## A wanted minimum direct gap for Al2SiO5 (P-1): finding the right pressure

For Al2SiO5 (P-1), a minimum direct gap of 7.984 eV is wanted, with a tolerance of 0.010 eV. The pressure is changed from run to run, and the minimum direct gap is calculated each time with mBJ in VASP. The structures were not relaxed in these calculations. They had already been relaxed with r2SCAN. It should be kept in mind that runs are possible at 0, 1.5, 3 and 4.5 GPa and at no other settings.

The search is started at 1.5 GPa, where 7.827 eV is obtained. Here the result lies too low. To find out which way to go, a second run is needed, and it is made at 4.5 GPa. A value of 7.980 eV is obtained. This is within the tolerance, so the search is complete.